### Finding the thickness of a film with (11-20) faces that gives InBPN (R3m) a chosen mean nearest-neighbour distance

The question is which thickness of a film with (11-20) faces brings the mean nearest-neighbour distance of InBPN (R3m) to 1.773 Å, within 0.001 Å. Calculations with PBE in VASP answer it. The set of possible settings is limited to 5.1, 6.8, 8.5 and 10.2 Å.

Starting at 5.1 Å yields 1.753 Å. The first setting lay at the edge of the range. The resulting value was too low. The search could only continue in one direction. It continued with 6.8 Å. The value there is 1.761 Å. The result moved toward the target but did not reach it. A further step, to 8.5 Å, gives 1.774 Å. This meets the target of 1.773 Å within the tolerance. The search stops after three runs.